For CrSi2 (P6_222), the task is to tune the strain along [0001] under uniaxial stress until the transverse strain is -0.12 %, within 0.02 %. Each setting is calculated with PBEsol in VASP. The calculations can be done at -1, -0.5, +0.5 and +1 % and at no other settings.

A first run at -0.5 % yields 0.11 %. Our current value was too high. Physics helps here: a crystal that is stretched in one direction usually shrinks across it. That fixes the side of the next setting, +1 %, and the run there gave -0.21 %. A straight line through the last two runs reaches the target at about +0.58 %. The nearest setting available is +0.5 %, and it gives -0.11 %. That result falls inside the tolerance, and the search ends after three runs.